Among 16 crystals of three elements, one was sought whose effective hole mass came to 2.017 mₑ, to within 0.090 mₑ. The candidates were calculated one by one with LDA, using GPAW 26.7.0. The atomic positions and cells had been relaxed with r2SCAN before the present calculations were made.

Values of the minimum direct gap, known for each candidate from earlier work, are given in the table below.

| candidate | structure | minimum direct gap (eV) |
|---|---|---|
| Na2GeS3 | Cmc2_1 | 2.31 |
| CsGeF3 | R3c | 4.12 |
| CdZnS2 | P-4m2 | 1.16 |
| PbHCl | P4/nmm | 2.12 |
| Ga3AsP2 | Cm | 0.97 |
| Al4Sb3As | Amm2 | 0.40 |
| Al6AsP5 | C222 | 1.41 |
| YTaO4 | Cmmm | 2.63 |
| SnSiO4 | P-42_1m | 2.07 |
| Ga4As3P | Amm2 | 0.58 |
| ScAlN2 | Pca2_1 | 1.77 |
| Al3Sb2As | I-4m2 | 0.85 |
| VAgO3 | R-3 | 1.38 |
| K3InF6 | Fm-3m | 5.19 |
| Ti3Si5C8 | P-4 | 0.95 |
| Rb2PtCl6 | Fm-3m | 1.68 |

In choosing among the candidates, use was made of earlier results for crystals of three elements: those with a larger minimum direct gap had mostly shown a larger effective hole mass.

The search began with Ga3AsP2, which gave 0.197 mₑ. The value lay below the target. The next candidate therefore had a larger minimum direct gap: CsGeF3, with 4.12 eV, which gave 1.248 mₑ. Too low a value led to K3InF6, whose minimum direct gap of 5.19 eV was larger. The calculation gave 2.040 mₑ. The crystal examined last was accordingly the one being looked for.